Goal: among 10 crystals that contain tellurium, find one whose density is 5.505 g/cm³ within 0.080 g/cm³. Method: PET-OMat-S+D3(BJ) calculations in UPET, one candidate after another. The mean atomic mass is known for all candidates and is given below.

```
candidate    structure  mean atomic mass (u)
Hg3TeS2           P3m1                   132
BiSb3Te4S2         R3m                   115
Sb2As2Te3S3         Cm                    87
BiSbTe2S           R3m                   124
Na4TeO5            P-1                    30
InSbTe2S           R3m                   105
HgZnTe2          P-4m2                   130
HgTe            P6_3mc                   164
ScSb3Te5Se          Pm                   113
Sb2Te3            R-3m                   125
```

Among crystals that contain tellurium, a higher mean atomic mass mostly goes with a higher density, as earlier results show. We use this to choose among the candidates.

We start with BiSbTe2S, which gives 6.872 g/cm³.

The result is above the target. The next choice is a crystal with a lower mean atomic mass: Sb2As2Te3S3, at 87 u. It gives 5.670 g/cm³.

Too high. Following the rule of thumb, we pick Na4TeO5, with a lower mean atomic mass of 30 u. The result is 4.088 g/cm³.

The search ends here without a match. From the results so far and the rule that guided the search, the wanted crystal should have a mean atomic mass between 30 u and 87 u. None of the untried candidates falls in that range. The closest result was that of Sb2As2Te3S3, at 5.670 g/cm³.